Which pressure gives Ti3Nb2V2N7 (R3m) a mean nearest-neighbour distance of 2.0977 Å, to within 0.0020 Å? SevenNet-l3i5 runs in SevenNet settle this. Only the settings 0, 5, 10 and 20 GPa are available for runs.

A first run at 10 GPa yields 2.0888 Å. So far the value is too low, and pressure usually brings the atoms closer together. Hence the next run uses 0 GPa. Result: 2.1069 Å.

Drawing a straight line through the last two results puts the target near 5.1 GPa. The run at 5 GPa, the nearest setting, gives 2.0975 Å. The target 2.0977 Å is met within the tolerance, and the search ends.

The runs above, listed in the order in which they were carried out:

| pressure (GPa) | mean nearest-neighbour distance (Å) |
|---|---|
| 10 | 2.0888 |
| 0 | 2.1069 |
| 5 | 2.0975 |